Finding the pressure that gives CoNi5Ir2Si8 (Pm) the density I want

To find the pressure at which CoNi5Ir2Si8 (Pm) has a density of 8.02 g/cm³ (within 0.01 g/cm³), I ran a series of PBE calculations with VASP. The calculations can only be done at 0, 1.5, 3 and 6 GPa, not at values in between.

At 0 GPa, the first result is 7.78 g/cm³. The value so far is too low, and since pressure raises the density, the next setting to try is 1.5 GPa, which gives 7.84 g/cm³. A linear estimate from the last two results points to roughly 6.0 GPa. Running at 6 GPa, the nearest setting to that, gives 8.02 g/cm³. This is close enough to the target of 8.02 g/cm³, and the search ends after three runs.